# Finding the biaxial strain in the (0001) plane that gives Mo2TeSe3 (P3m1) a target band gap

The aim is to find the biaxial strain in the (0001) plane at which Mo2TeSe3 (P3m1) has a band gap of 0.92 eV (tolerance 0.01 eV). Calculations were run with HSE06@PBE in GPAW. Geometry relaxation was done separately with PBE+D3(BJ), and the resulting structures were used as they stood. The available settings are limited to -2.4, -1.2, 0, +1.2 and +2.4 %.

The search begins at 0 %, which yields 1.00 eV. Too high so far. To establish the direction, a second point is taken at +1.2 %, which yields 0.98 eV. Still short of the target, though heading the right way. Continuing to +2.4 % gives 0.92 eV. The value is accepted, being within the tolerance, and the search ends.

The table below lists every run described above, in the order in which they were carried out.

```
strain (%)  band gap (eV)
0                    1.00
1.2                  0.98
2.4                  0.92
```